Finding the biaxial strain in the (0001) plane that gives TaCo3CuW (R3m) the wanted volume per atom

Goal: the biaxial strain in the (0001) plane that brings the volume per atom of TaCo3CuW (R3m) to 12.751 Å³, within 0.010 Å³. Each run is a calculation with PBE in SIESTA. The setup allows runs at -0.5, 0, +0.5 and +1 %, with no settings in between or beyond these.

Starting at -0.5 %, the calculation gives 12.515 Å³. The value so far is too low. Since stretching a crystal usually gives it more volume, the next run moves to 0 %, which gives 12.593 Å³.

The straight line through the two latest points crosses the target at roughly +1.01 %. At +1 %, the nearest setting, the value is 12.753 Å³. The result is within the tolerance, so no further runs are needed. The search took three runs in total.